This search seeks the biaxial strain in the (001) plane at which the strain normal to the plane of CdCu2SnO4 (C2/m) equals 1.8 % within 0.2 %, computed with PBEsol in VASP. Calculations are available only at -1.5, -0.75, +0.75 and +1.5 %.

The run at +1.5 % returns -1.7 %. The result so far is too low. Given that a crystal that is stretched in a plane usually gets thinner across it, -0.75 % is run next and yields 0.8 %. A linear estimate from the last two runs points to about -1.65 %. We run the nearest setting, -1.5 %, and obtain 1.7 %. The result lies within tolerance, so the search stops after three runs.

Below, each run is listed in the order in which it was made.

| strain (%) | normal strain (%) |
|---|---|
| 1.5 | -1.7 |
| -0.75 | 0.8 |
| -1.5 | 1.7 |